**Searching among sheets that contain selenium for a crystal with a set ionisation energy**

Goal: one of 11 sheets that contain selenium with an ionisation energy of 6.941 eV, within 0.040 eV. Candidates are calculated singly with PBE0@PBE in GPAW. I took the structures from an earlier relaxation with PBE.

The table gives the band gap of each candidate, taken from earlier calculations.

| candidate | band gap (eV) |
|---|---|
| Sn2SeS3 | 2.662 |
| Zr2PtSe3S3 | 2.221 |
| Hf3TeSe4S | 1.893 |
| BiSb3Se6 | 1.652 |
| Sb2Se3 | 1.528 |
| HfPtSe4 | 2.170 |
| AlSe | 3.397 |
| Hf3TeSe2S3 | 2.211 |
| Bi2As4Te3Se6 | 1.727 |
| Ge4TeSe3 | 2.056 |
| As2Se3 | 1.826 |

I choose the next candidate using a trend seen earlier for sheets that contain selenium: where the band gap is larger, the ionisation energy is mostly higher as well. My first run is for HfPtSe4, and the result is 6.266 eV. That is too low, so I take a crystal with a larger band gap next: Sn2SeS3, whose band gap is 2.662 eV. It gives 7.409 eV. The result is above the target. Next is Zr2PtSe3S3, with a smaller band gap of 2.221 eV, which gives 6.435 eV. I did not find a suitable crystal. Based on the results and the guiding rule, the target of 6.941 eV calls for a band gap between 2.221 eV and 2.662 eV, and the candidates not yet computed all lie outside that range. Over three runs, the closest result was for Sn2SeS3, with 7.409 eV.